The question was which of 15 crystals that contain zirconium came to a mean nearest-neighbour distance of 2.96 Å, within 0.04 Å. Candidates were calculated one after the other with SevenNet-l3i5 in SevenNet 0.13.0.

Before the runs, the mean atomic mass of all candidates was available, as follows.

| candidate | structure | mean atomic mass (u) |
|---|---|---|
| ZrHf2TiO8 | Pm | 52 |
| Zr6NiGe2 | P-62m | 83 |
| Zr5AgSn3 | P6_3/mcm | 102 |
| La2Zr2O7 | Fd-3m | 52 |
| Zr2VN3 | Immm | 46 |
| ZrAl3 | Cu3Au type | 43 |
| ZrHfCN | R3m | 74 |
| Zr2HfCN2 | P3m1 | 67 |
| ZrHfTi2O8 | I-4m2 | 41 |
| ZrNbN2 | P-6 | 53 |
| Zr3TiO8 | I-42m | 37 |
| Y2ZrS2N2 | P-6m2 | 52 |
| ZrHfGe2O6 | Pmm2 | 51 |
| ZrAlWC | P3m1 | 79 |
| ZrSi2O6 | C2 | 27 |

Among crystals that contain zirconium, a higher mean atomic mass had mostly gone with a larger mean nearest-neighbour distance in earlier results. The search was steered by this. Run 1 was on ZrHf2TiO8. The mean nearest-neighbour distance came to 2.03 Å. Result too low. Moved to a higher mean atomic mass with Zr5AgSn3 (102 u): 2.94 Å. That matched the target of 2.96 Å within the tolerance, and the search among crystals stopped here.